We look for a crystal with an effective hole mass of 0.137 mₑ, within 0.010 mₑ, among 11 crystals that contain gallium. Each candidate is calculated separately with r2SCAN, using GPAW.

Earlier calculations provide the band gap for every candidate. These values are collected in the following table.

| candidate | band gap (eV) |
|---|---|
| Ga5InAs6 (P3m1) | 0.474 |
| Ga2CdGeAs4 (I-42m) | 0.450 |
| Al2Ga5InAs8 (Cm) | 1.132 |
| Al5GaAs6 (Cm) | 1.807 |
| YGaP2 (P-4m2) | 0.533 |
| NaGa2AgSe4 (I-4) | 1.508 |
| AlGaIn2Sb4 (I-42m) | 0.550 |
| Al2GaInSb2As2 (Fmm2) | 0.614 |
| Ga4Ge2SeS (I-4) | 0.990 |
| GaN (zinc blende) | 2.140 |
| AlGa2SbP2 (I-4m2) | 0.924 |

In earlier results for crystals that contain gallium, candidates with a larger band gap have mostly had a larger effective hole mass. This is used here to narrow the choice.

For GaN, the first candidate, the result is 0.366 mₑ. The value is above the target. The next candidate therefore has a smaller band gap: NaGa2AgSe4, at 1.508 eV, gives 0.449 mₑ. The calculation for NaGa2AgSe4 did not follow the rule of thumb, as its result lies further from the target. The band gap is thus only a rough guide, and the search proceeds. Since the last result is too high, AlGaIn2Sb4 is chosen next for its smaller band gap of 0.550 eV. The calculation gives 0.086 mₑ. A straight line through the last two results puts the target at a band gap of about 0.685 eV. Of the crystals left, Al2GaInSb2As2 comes nearest (0.614 eV), and it gives 0.142 mₑ. Its result matches the target of 0.137 mₑ within the tolerance, so the search stops after four runs with this crystal.